## In search of the right share of Si replaced by Sb: the distance to the site's neighbours of Si4C (I-4m2)

At which share of Si replaced by Sb does the distance to the site's neighbours of Si4C (I-4m2) reach 2.49 Å, within 0.01 Å? Calculations with r2SCAN in VASP are used to answer this question. Within this study, a crystal can be computed at 0, 2.5, 6.25 and 12.5 % only.

Starting at 0 % gives a value of 2.28 Å.

Since the first run already used an extreme setting and its result came out too low, there was no choice about the direction of the next step. That step was 6.25 %, with a result of 2.49 Å. The result falls within the tolerance, which concludes the search.